Adjustment of pressure toward a set volume per atom for VZn3 (Cu3Au type)

The volume per atom of VZn3 (Cu3Au type) was to be brought to 12.2 Å³, within 0.1 Å³, by choosing the pressure. Each run used LDA in GPAW. Runs were possible only at 0, 2, 4 and 8 GPa.

The first run, at 0 GPa, gave 12.8 Å³. It is known that pressure lowers the volume per atom. Because the current value was too high, 4 GPa was chosen next. It gave 12.4 Å³. The value approached the target without reaching it, so 8 GPa was tried next. It returned 12.2 Å³. This was close enough to 12.2 Å³ to end the search. In total it took three runs.

The table below records every run from this study in the order it was carried out.

```
pressure (GPa)  volume per atom (Å³)
0                               12.8
4                               12.4
8                               12.2
```